Goal of this search: a density of 5.12 g/cm³ for Be4Te3Se (P-4m2), with a tolerance of 0.03 g/cm³. The setting varied is pressure. Calculations use mBEEF in VASP. For this search, the available settings are 0, 2, 4 and 6 GPa. Values in between cannot be calculated.

Run one is at 0 GPa. It yields 4.92 g/cm³. Here the result is too low. It is known that pressure raises the density. Following this, we try 4 GPa. It yields 5.21 g/cm³.

Draw a straight line through the last two results. It hits the target at about 2.8 GPa. We run the nearest setting, 2 GPa, and get 5.07 g/cm³. At this point the search stops. Neither 2 GPa nor 4 GPa is within the tolerance, although 5.12 g/cm³ lies between their results. The two are neighbours. Closest is 2 GPa, with 5.07 g/cm³. Interpolating linearly gives about 2.7 GPa for the target.